**Crystals with the zinc-blende structure: matching a target formation energy**

Among 10 crystals with the zinc-blende structure, one with a formation energy of -0.9355 eV/atom is sought. The tolerance is 0.0400 eV/atom. Candidates are calculated one after the other with LAK in VASP.

The table below shows the mean nearest-neighbour distance for each candidate. These values come from earlier calculations.

```json
[
  {"candidate": "GeSn", "mean nearest-neighbour distance (Å)": 2.709},
  {"candidate": "TaC", "mean nearest-neighbour distance (Å)": 2.100},
  {"candidate": "GaP", "mean nearest-neighbour distance (Å)": 2.389},
  {"candidate": "AlP", "mean nearest-neighbour distance (Å)": 2.380},
  {"candidate": "TaGe", "mean nearest-neighbour distance (Å)": 2.559},
  {"candidate": "PtSb", "mean nearest-neighbour distance (Å)": 2.623},
  {"candidate": "GaN", "mean nearest-neighbour distance (Å)": 1.975},
  {"candidate": "VN", "mean nearest-neighbour distance (Å)": 1.932},
  {"candidate": "GaAs", "mean nearest-neighbour distance (Å)": 2.493},
  {"candidate": "GeTe", "mean nearest-neighbour distance (Å)": 2.952}
]
```

Among crystals with the zinc-blende structure, a larger mean nearest-neighbour distance mostly goes with a higher formation energy. Earlier results show this. The choice of candidate follows from it.

1. A first calculation for GeSn gives 0.0336 eV/atom.
2. This lies above the target. The search moves to a smaller mean nearest-neighbour distance. The candidate is TaC (2.100 Å), and it gives -0.2512 eV/atom.
3. The result is above the target. So a crystal with a smaller mean nearest-neighbour distance comes next: VN, at 1.932 Å. It yields -0.9545 eV/atom.

It matches the target of -0.9355 eV/atom. The search stops after three runs.